To find which of 15 barium-doped crystals has a substitution energy of 0.885 eV within 0.200 eV, I calculated the substitution energy for one candidate at a time with PET-OMat-S in UPET. From earlier calculations we already know the change in volume per atom of each candidate:

```
candidate     crystal structure                      defect  change in volume (%)
LaAgO2                     R-3m  Ba-doped, cell of 28 atoms                  2.47
ThAu                       Cmcm  Ba-doped, cell of 24 atoms                  2.21
CsF                   rock salt  Ba-doped, cell of 32 atoms                 −0.46
LaPt5                    P6/mmm  Ba-doped, cell of 36 atoms                  0.74
SrHfO3                   I4/mcm  Ba-doped, cell of 40 atoms                  0.89
SrPtSi                    P2_13  Ba-doped, cell of 24 atoms                  1.13
MgO2                       Pa-3  Ba-doped, cell of 48 atoms                  4.84
SrB4S7                   Pmn2_1  Ba-doped, cell of 48 atoms                  0.96
LaAl2Ge2                  P-3m1  Ba-doped, cell of 30 atoms                  1.75
KCu4S3                   P4/mmm  Ba-doped, cell of 32 atoms                 −0.79
Sr4Sn2BiSbP4               I4mm  Ba-doped, cell of 24 atoms                  1.45
SrPt2               cubic Laves  Ba-doped, cell of 24 atoms                  0.94
ThWB4                      Cmmm  Ba-doped, cell of 24 atoms                  2.24
CaPdBN                   P4/nmm  Ba-doped, cell of 64 atoms                  1.42
Cs                          hcp  Ba-doped, cell of 36 atoms                 −1.71
```

Among barium-doped crystals, a larger change in volume per atom has mostly gone together with a higher substitution energy in earlier results, and we can use that to pick candidates.

I started with Ba-doped SrPtSi, which gives 0.221 eV. The result is below the target, so I moved to a crystal with a larger change in volume per atom, namely Ba-doped ThAu (2.21 %). That gives 0.813 eV. So this crystal is the one, found after two runs.